### A wanted density for VW3Se3S5 (P3m1), reached by changing the biaxial strain in the (0001) plane

At which biaxial strain in the (0001) plane does the density of VW3Se3S5 (P3m1) come to 7.257 g/cm³? The tolerance is 0.020 g/cm³. Runs are done with rev-vdW-DF2 in VASP 6.6.1. Calculations can be done for 0, +1, +2 and +3 % and for no other settings.

Starting point: +2 %. Result: 7.154 g/cm³. Current value: too low. Since stretching a crystal usually lowers its density, the search moves toward +1 %. The run at +1 % gives 7.264 g/cm³. The value is within the tolerance. The target was 7.257 g/cm³. Runs made: two runs.